**Finding the pressure that gives Ti3Nb2N5 (R-3m) a chosen density**

We want to find the pressure at which Ti3Nb2N5 (R-3m) has a density of 7.025 g/cm³, give or take 0.010 g/cm³. To do so, we run calculations with LDA in VASP 6.6.1. Only the following settings can be computed: 0, 3, 6 and 12 GPa.

At 12 GPa, the starting point, the result is 7.143 g/cm³.

With the current result too high, physics offers a clear hint: pressure raises the density. Following that hint, the search moves to 6 GPa, which gives 7.027 g/cm³.

The value now falls within the accepted range around the target, so the search is complete after two runs.